This search looks for the biaxial strain in the (010) plane that brings the in-plane stress of NiPt3Si4 (Pm) to 3.0 GPa, to within 0.4 GPa, using PBE calculations in CP2K. Calculations can be performed at -2, -1, +1 and +2 % only.

The first run, at -1 %, gives -2.6 GPa. The result is too low, and because more stretching needs more tensile stress, the search moves to +2 %. This run gives 4.1 GPa.

The results at -1 % and +2 % lie on either side of the target. A run at +1 %, in between, gives 2.2 GPa. Between +1 % and +2 % the result passes the target of 3.0 GPa, but both values stay outside the tolerance and no further setting is available. The best result is 2.2 GPa, at +1 %. A straight line through the two results reaches the target at about +1.4 %.